# Searching crystals of space group I-42m for a wanted effective hole mass

Which of 11 crystals of space group I-42m has an effective hole mass of 1.05 mₑ, within 0.04 mₑ? To answer this, we run LDA calculations in VASP 6.6.1, one candidate at a time.

The table below lists the minimum direct gap for each candidate, taken from earlier calculations.

```
candidate,minimum direct gap (eV)
NaNbAg2S4,0.866
ScAl2BiO6,2.688
Mg2GaAgTe4,1.200
AlGa6InAs8,0.525
SrLi2GeS4,1.876
ZnCu2SiS4,1.329
NaAg2PS4,1.957
MgCd2HgSe4,0.570
ZnCu2SiSe4,0.427
Zn2SiO4,3.246
NaAg2AsS4,0.937
```

Among crystals of space group I-42m, a larger minimum direct gap mostly goes with a larger effective hole mass, according to earlier results. This guides which candidate I pick next. For the first candidate, Zn2SiO4, we obtain 1.68 mₑ. Because the result is too high, we move to a smaller minimum direct gap and choose SrLi2GeS4 (1.876 eV). Its result is 0.72 mₑ. This is below the target, so we pick a crystal with a larger minimum direct gap next: ScAl2BiO6, with a minimum direct gap of 2.688 eV. It gives 0.96 mₑ. The search toward the target of 1.05 mₑ ends without a match. Based on the results and the rule I follow, the minimum direct gap should lie between 2.688 eV and 3.246 eV, but none of the candidates I have not yet tried falls there. The closest value belongs to ScAl2BiO6: 0.96 mₑ.